# The maximum zone-centre phonon frequency without LO shift of crystals of two elements: picking a crystal that meets a target

Our goal is a crystal with a maximum zone-centre phonon frequency without LO shift of 332 cm⁻¹, allowing 8 cm⁻¹ either way. There are 9 crystals of two elements to choose from, and each calculation, done with PBE in SIESTA 5.4.2, covers one of them.

To guide the choice, we use the mean atomic mass, which is known for all candidates:

```
candidate	structure	mean atomic mass (u)
AuHg	NiAs type	198.8
BiF3	Fm-3m	66.5
Ni3Cu	Cu3Au type	59.9
CoGe	P2_13	65.8
Cu2Ir	CdI2 type	106.4
TaNb	CsCl type	136.9
NbP	WC type	61.9
AlP	zinc blende	29.0
Hf2Cu	I4/mmm	140.2
```

For crystals of two elements, earlier results show the mean atomic mass and the maximum zone-centre phonon frequency without LO shift mostly moving in opposite directions, so a higher mean atomic mass suggests a lower maximum zone-centre phonon frequency without LO shift. That guides our choice. We start with AlP, which gives 433 cm⁻¹. That's above the target. Next is Cu2Ir, whose mean atomic mass is higher at 106.4 u, and it gives 253 cm⁻¹. Drawing a straight line through the last two points, we expect the target near a mean atomic mass of 72.4 u. The closest candidate left is BiF3, at 66.5 u. Its result is 348 cm⁻¹. The search ends without finding a suitable crystal. By our rule and the values computed so far, the mean atomic mass should lie between 66.5 u and 106.4 u, yet none of the remaining candidates falls there. The closest result was for BiF3, which gave 348 cm⁻¹.